How the biaxial strain in the (10-10) plane controls the strain normal to the plane of CoPd (R-3m)

Using PBE in VASP 6.6.1, we look for the biaxial strain in the (10-10) plane that brings the strain normal to the plane of CoPd (R-3m) to 1.34 %, within 0.10 %. We're limited here, because the only settings available for a run are -1.5, -0.75, +0.75 and +1.5 %.

We start at +1.5 %, which gives −1.23 %. What we have so far is too low. Physics helps here: a crystal that is stretched in a plane usually gets thinner across it. Following that, the next setting is −0.75 %, and it gives 0.65 %. A straight line through the last two runs reaches the target at about −1.58 %. The nearest setting we can use is −1.5 %, and it gives 1.34 %. That is close enough, and with three runs made the search is finished.